Search for the pressure that brings the volume per atom of Na2LiS3 (Amm2) to 20.0 Å³, within 0.1 Å³. The values are calculated with PBE in GPAW 26.7.0. Only the following settings are available: 0, 1.5, 3 and 4.5 GPa.

The first run is at 0 GPa. It gives 21.0 Å³. Because pressure lowers the volume per atom and the current value is too high, the next setting to try is 3 GPa. This yields 19.3 Å³. By a linear estimate the target lies near 1.8 GPa. The nearest setting available is 1.5 GPa. Result: 20.1 Å³. That meets the tolerance, and the search stops after three runs.

All runs are collected below. They appear in the order in which they were made.

| pressure (GPa) | volume per atom (Å³) |
|---|---|
| 0 | 21.0 |
| 3 | 19.3 |
| 1.5 | 20.1 |